# Finding the share of Si replaced by Sn that gives SiGe (wurtzite) a prescribed lattice parameter c

Calculations with LDA in VASP 6.6.1 are used to determine the share of Si replaced by Sn at which the lattice parameter c of SiGe (wurtzite) equals 6.860 Å, within 0.040 Å. The settings at which a calculation may be performed are restricted to 0, 33.3, 50, 83.3 and 100 %.

The first run, at 83.3 %, gives 6.947 Å. A value above the target is obtained, and a second point is needed to see the trend. At 100 %, the result is 7.055 Å. Since the previous step was in the wrong direction, 50 % is tried next. The result is 6.727 Å. The search is ended without success. Although 6.860 Å is bracketed by the results for 50 % and 83.3 %, both lie outside the tolerance. The best available setting is 83.3 %, with 6.947 Å, while interpolation suggests that the target would be reached at about 70 %.

The table below lists the runs described above, in the order in which they were performed.

| share replaced (%) | c (Å) |
|---|---|
| 83.3 | 6.947 |
| 100 | 7.055 |
| 50 | 6.727 |